# Tuning the band gap of B8SbAsP6 (Amm2) by means of the strain along [001] under uniaxial stress

The aim here is to find the strain along [001] under uniaxial stress at which B8SbAsP6 (Amm2) has a band gap of 0.71 eV, within 0.03 eV, using r2SCAN calculations in VASP 6.6.1. Runs are possible at -3.6, -2.4, -1.2 and 0 % and at no other setting.

The first run, at -1.2 %, gives 1.14 eV. This is too high, and one run does not show which way to go, so a second run is made at -3.6 %. It gives 0.72 eV. As this falls within the tolerance, the search is complete after two runs.